**Locating a chosen formation energy among crystals of space group C2/m that contain chlorine**

Among 12 crystals of space group C2/m that contain chlorine, we look for one whose formation energy comes to -1.6318 eV/atom, allowing 0.0700 eV/atom. The formation energy is obtained with PBE+D3(BJ) in the unnamed plane-wave code, candidate by candidate. Each candidate's mean atomic mass is known beforehand and appears in the table below.

```
candidate    mean atomic mass (u)
YCl3                         48.8
ZnCdCl4                      53.3
Zr2Cd2P3Cl3                  60.7
Ti2Cd2P3Cl3                  52.0
Cd2Ge2P3Cl3                  56.9
LuCl3                        70.3
NbCl4                        46.9
CaMg3Cl8                     33.0
Ti3Br2Cl4F6                  37.3
CaMgCl4                      34.4
Ca3MgCl8                     35.7
CdHgCl4                      75.8
```

Among crystals of space group C2/m that contain chlorine, a higher mean atomic mass has mostly gone together with a higher formation energy in earlier results, and the search makes use of this.

We begin with Ti3Br2Cl4F6, which gives -2.4084 eV/atom. Since the value falls short of the target, the search moves to ZnCdCl4, whose mean atomic mass of 53.3 u is higher. Its result is -1.1918 eV/atom. According to a straight line through the two most recent results, the target corresponds to a mean atomic mass of about 47.5 u. Of the crystals not yet calculated, NbCl4, with 46.9 u, lies nearest, and it gives -1.4032 eV/atom. No further candidate remains whose mean atomic mass lies between 37.3 u and 46.9 u, the range in which the results so far and the rule of the search locate a crystal with -1.6318 eV/atom. The best approach to it was made by NbCl4, at -1.4032 eV/atom, and the search is concluded.